Among 15 crystals that contain gallium, the aim is to find a crystal with a minimum direct gap of 1.649 eV, within 0.100 eV. The calculations use LDA in FLEUR and treat one candidate at a time. The crystal structures had been relaxed with PBEsol before these calculations.

The following table lists the candidates and their mean atomic masses, which are already known.

```
candidate	structure	mean atomic mass (u)
AlGa7P8	P3m1	47.68
Al2GaN3	I4/mmm	27.62
Ga2O3	R-3c	37.49
Sc3GaO6	R3	30.06
GaAl3N4	Pm-3m	25.84
SrGaSnH	P3m1	69.27
Al2GaAs3	P3m1	58.08
Ga6PN5	P31m	43.28
AlGa2SbAs2	I-4m2	73.01
Ba2TaGaO6	Fm-3m	62.13
AlGaAsP	Pmm2	50.65
GaInCu2O4	C2/m	46.95
GaCuO2	P6_3/mmc	41.32
YSc2GaN4	I-4m2	38.07
AlGaB2N4	Amm2	21.79
```

Since earlier results for crystals that contain gallium show that those with a higher mean atomic mass mostly have a smaller minimum direct gap, the mean atomic mass of each candidate offered a guide to where its minimum direct gap would lie. Starting with AlGa2SbAs2, the calculation gives 0.147 eV. With the value too low, a candidate with a lower mean atomic mass follows. Al2GaAs3, whose mean atomic mass is 58.08 u, gives 0.928 eV. The last two results, joined by a straight line, point to a mean atomic mass of about 44.30 u. Running Ga6PN5 (43.28 u), the nearest remaining, gives 1.317 eV. A straight line through the last two results puts the target at a mean atomic mass of about 30.65 u. Of the candidates left, Sc3GaO6 comes nearest (30.06 u), and it gives 4.318 eV. According to a straight line through the last two results, a mean atomic mass of about 41.82 u should meet the target. The closest of the remaining crystals is GaCuO2, with 41.32 u, which gives 1.679 eV. This is the crystal sought, since its result meets the target of 1.649 eV.